We want the lattice parameter b of TiAl2CoNi2 (Amm2) to equal 3.9920 Å, within 0.0030 Å. The setting we vary is the pressure. Each run is a PBEsol calculation in VASP 6.6.1. Keep in mind that only a few settings are available. They are 0, 4, 8 and 12 GPa.

The first run is at 0 GPa. It gives 4.0405 Å. The current value is too high. Here the physics helps, since pressure usually shortens the lattice parameters. The next setting is therefore 4 GPa. It gives 4.0161 Å. Let us use a straight line through the last two results. It suggests about 8.0 GPa. The closest setting we can run is 8 GPa. The result there is 3.9938 Å. The result is close enough to the target of 3.9920 Å. We can stop the search now.

Let us gather all the runs in one place. The table below shows them in the order they were made.

| pressure (GPa) | b (Å) |
|---|---|
| 0 | 4.0405 |
| 4 | 4.0161 |
| 8 | 3.9938 |